### LuVO4 (I4_1/a): setting the distance to the site's neighbours by share of O replaced by Se

The question is which share of O replaced by Se brings the distance to the site's neighbours of LuVO4 (I4_1/a) to 1.741 Å, within 0.030 Å. Calculations with PBEsol in SIESTA answer it. The set of possible settings is limited to 0, 3.12, 6.25 and 12.5 %.

At 6.25 %, the first result is 2.267 Å. The value exceeds the target. One run cannot show which way to go. A second run at 12.5 % gives 2.289 Å. That step led away from the target. A run on the other side, at 3.12 %, gives 2.238 Å. The last step helped but fell short. At 0 %, further along, the result is 1.731 Å. This is within the tolerance. The search ends. By interpolation, the setting for exactly 1.741 Å is about 0.06 %.